# Progress on finding a wanted effective electron mass among crystals of four elements

This report follows a search among 10 crystals of four elements. The target is an effective electron mass of 0.962 mₑ within 0.040 mₑ, and we calculate each candidate with PBE in CP2K. These calculations start from structures that we relax beforehand with PBEsol. For each candidate, the band gap is already known from earlier calculations:

```
candidate   structure  band gap (eV)
HfTiPb2O6         R3m          2.561
BaSr2Sc2S6       I4mm          1.137
LaYSc2O6        Fm-3m          2.486
SiGeSn2O8        Cmm2          1.320
KHf2BiO6         Pmm2          3.282
MgZnCd2O4          Pm          0.538
Sc3Zn2AlO8       R-3m          3.344
Sr2HfSnO6        I4/m          4.248
MgZn2CdO4        P3m1          0.437
Ga5SbAs2P2      I-4m2          0.507
```

The choice follows a trend from earlier results for crystals of four elements: where the band gap is larger, the effective electron mass is mostly larger. First we calculate Ga5SbAs2P2 and obtain 0.047 mₑ. The result is too low, so we move to a crystal with a larger band gap: KHf2BiO6, with 3.282 eV. It gives 1.383 mₑ. The linear estimate through the last two points is a band gap of 2.408 eV. The nearest candidate still open is LaYSc2O6, with 2.486 eV. The result is 0.513 mₑ. A linear estimate from the last two results suggests a band gap of roughly 2.897 eV. The closest remaining candidate is HfTiPb2O6, with 2.561 eV, whose calculation yielded 1.176 mₑ. After four runs, the search stops here. The results point to a band gap between 2.486 eV and 2.561 eV for the wanted crystal, yet no untried candidate lies in that interval. The nearest value comes from HfTiPb2O6, with 1.176 mₑ.